Question: at which biaxial strain in the (0001) plane does the mean nearest-neighbour distance of YScGaN3 (P3m1) reach 2.2233 Å, within 0.0020 Å? We answer this with PBE calculations in Quantum ESPRESSO. The list of possible settings is fixed: -3, -2, -1 and 0 %. Runs at other settings are not possible.

We start at −1 %. The result is 2.2498 Å. The search stands at a value that is too high. It is known that stretching a crystal usually moves its atoms apart. Following that, the next setting is −2 %. It gives 2.2372 Å. A linear estimate from the last two points puts the target near −3.1 %. We run −3 %, the closest setting. It gives 2.2247 Å. This value is close enough to the target of 2.2233 Å. The search took three runs.